Locating a chosen ionisation energy among films that contain mercury

This section searches 9 films that contain mercury for a crystal with an ionisation energy of 3.095 eV, to within 0.020 eV. Each candidate in turn is calculated in VASP with PBEsol. The table that follows lists the mean nearest-neighbour distance of each candidate, taken from earlier calculations.

| candidate | crystal structure | film | mean nearest-neighbour distance (Å) |
|---|---|---|---|
| Cd2HgSeS2(11-20) | P3m1 | 8.4 Å | 2.504 |
| KHgS(001) | C2/m | 7.1 Å | 2.813 |
| Mg3HgTe3S(11-20) | P3m1 | 11.1 Å | 2.625 |
| HgS(11-20) | wurtzite | 8.3 Å | 2.477 |
| CdHgS2(100) | Pca2_1 | 10.8 Å | 2.473 |
| Mg3HgTe2S2(11-20) | P3m1 | 6.5 Å | 2.506 |
| Zn2HgTe3(11-20) | P3m1 | 6.6 Å | 2.624 |
| HgZnTe2(11-20) | P3m1 | 4.4 Å | 2.605 |
| ZnCdHgTe3(11-20) | P3m1 | 9.0 Å | 2.684 |

Earlier results for films that contain mercury show that those with a larger mean nearest-neighbour distance mostly have a lower ionisation energy. This trend guides the choice of candidates. Calculated first, Mg3HgTe2S2(11-20) has an ionisation energy of 5.524 eV. With the last value too high, KHgS(001) is taken next, as its mean nearest-neighbour distance (2.813 Å) is larger. The calculation yields 3.089 eV. With this result inside the tolerance, the search among the crystals stops here.